### Search among films with (010) faces for a set electron affinity

Target: an electron affinity of 3.24 eV, within 0.07 eV, for one of 12 films with (010) faces. Calculations are done one at a time with revTPSS in VASP. The crystal structures were relaxed beforehand with PBEsol. Earlier calculations give the band gap of each candidate:

| candidate | crystal structure | film | band gap (eV) |
|---|---|---|---|
| Ga3In2SbAs4(010) | Cm | 8.4 Å | 1.0 |
| Sc2GaN3(010) | Immm | 8.9 Å | 0.9 |
| CsPbBr3(010) | Pnma | 9.1 Å | 3.4 |
| ZrHfSe2O2(010) | – | 7 Å, Se at the surface | 0.2 |
| Ge5Te2Se2S(010) | Cm | 4.0 Å | 1.0 |
| Pb5SeS4(010) | Immm | 11.9 Å | 1.2 |
| Ga2InAsP2(010) | Imm2 | 8.0 Å | 0.8 |
| Ta2O5(010) | Pmmn | 19.5 Å | 1.0 |
| Y2Sc2InN5(010) | Immm | 4.7 Å | 1.1 |
| YTaO4(010) | P2_1/c | 9.9 Å | 3.7 |
| TaAlO4(010) | C2/c | 15.0 Å | 3.2 |
| Ga3SbAs2(010) | Imm2 | 18.5 Å | 0.5 |

Choice of candidate uses a trend from earlier results: among films with (010) faces, those with a larger band gap mostly have a smaller electron affinity.

Beginning with CsPbBr3(010) gives 2.50 eV. To bring the value up, Pb5SeS4(010) is chosen (band gap 1.2 eV, smaller). Result: 3.22 eV. Close enough to 3.24 eV, so this crystal is the answer. Stopped after two runs.